This section describes a search: at which biaxial strain in the (010) plane does the strain normal to the plane of Al2NiPt (P2_1) come to −1.07 %, within 0.10 %? The calculations were done with MACE-MPA-0, using MACE. We can run the calculation at -1.6, -0.8, +0.8 and +1.6 %, and at no other setting.

We start at −1.6 % and obtain 1.52 %. The result so far is too high, and a crystal that is stretched in a plane usually gets thinner across it. On that basis the search continues with −0.8 %, which returns 0.73 %. The last two points, joined by a straight line, suggest about +1.02 %. We take the nearest available setting, +0.8 %, which gives −0.70 %. We moved in the right direction, but not far enough. The next run is at +1.6 %, further on, and gives −1.36 %. The search ends without a match. The target of −1.07 % falls between the results for +0.8 % and +1.6 %, which are neighbours among the available settings, yet both miss it by more than the tolerance. Of the two, +1.6 % comes closest at −1.36 %. Interpolating linearly, the target would be reached at about +1.25 %.